The task is to find the biaxial strain in the (0001) plane that brings the volume per atom of In3AsP2 (P3m1) to 25.2 Å³, within 0.1 Å³. Each run is a calculation with LDA in Quantum ESPRESSO 7.5. The allowed settings are -2, -1, 0, +1 and +2 %, and no others.

At 0 %, the calculation gives 25.5 Å³. Physics helps here: stretching a crystal usually gives it more volume. The current value is too high. So we move to −2 %. Its result is 24.8 Å³. From the last two points, a straight line predicts the target at roughly −0.9 %. We choose −1 %, which is closest. The result is 25.2 Å³. This lies within the tolerance, so we are done.

The table that follows repeats each run described above. The runs are given in the order in which they were made.

```
strain (%),volume per atom (Å³)
0,25.5
-2,24.8
-1,25.2
```